The question considered here is which share of Mn replaced by Mo gives VMn (CsCl type) a distance to the site's neighbours of 2.5412 Å, to within 0.0002 Å. It is answered with PBE calculations carried out in Quantum ESPRESSO. The set of settings at which calculations were possible is limited to 0, 6.25, 12.5 and 25 %.

The first calculation, at 6.25 %, gives 2.5379 Å.

As the value is too low and the direction of change is not yet known, a further calculation is performed at 25 %. It gives 2.5411 Å. With this result inside the tolerance, the search is complete after two runs.